Finding a target maximum gap near the Fermi level among silicon-doped crystals

The goal is a crystal with a maximum gap near the Fermi level of 0.673 eV. A deviation of up to 0.070 eV is accepted. There are 16 silicon-doped crystals to choose from. We calculate them one by one with PBE in GPAW. Earlier calculations provide the distance to the site's neighbours for each candidate, as listed in the table.

```
candidate  crystal structure                             defect  mean distance to neighbours (Å)
GaAlAs2               Pmn2_1         Si-doped, cell of 32 atoms                             2.44
Ga2CdS4                  I-4         Si-doped, cell of 35 atoms                             2.18
Ga3AlAs4                P3m1         Si-doped, cell of 32 atoms                             2.45
AlP              zinc blende         Si-doped, cell of 32 atoms                             2.43
AlGa2As3                  Pm         Si-doped, cell of 24 atoms                             2.44
Al2GaAs3                P3m1         Si-doped, cell of 48 atoms                             2.44
InAlN2                  P3m1         Si-doped, cell of 36 atoms                             1.80
AlIn2AsP2               P3m1         Si-doped, cell of 24 atoms                             2.50
GaF3                    R-3c         Si-doped, cell of 32 atoms                             1.74
InCuGeS4                 I-4         Si-doped, cell of 35 atoms                             2.18
ZnGa2Te4                 I-4         Si-doped, cell of 35 atoms                             2.63
BN                         –  Si-doped, sheet, cell of 32 atoms                             1.72
AlInAsP                 P3m1         Si-doped, cell of 36 atoms                             2.51
Al5SbAs4                 I-4         Si-doped, cell of 40 atoms                             2.45
RbGa3                  I-4m2         Si-doped, cell of 24 atoms                             2.54
Al5GaAs6                  Cm         Si-doped, cell of 36 atoms                             2.44
```

Among silicon-doped crystals, earlier results link a larger distance to the site's neighbours to a smaller maximum gap near the Fermi level in most cases. This guides the search.

The first candidate is Si-doped RbGa3. Its maximum gap near the Fermi level comes out at 0.218 eV. This is too low. So a crystal with a smaller distance to the site's neighbours is next: Si-doped GaAlAs2, with a distance to the site's neighbours of 2.44 Å. It gives 0.691 eV. The crystal matches the target within the tolerance. The search ends.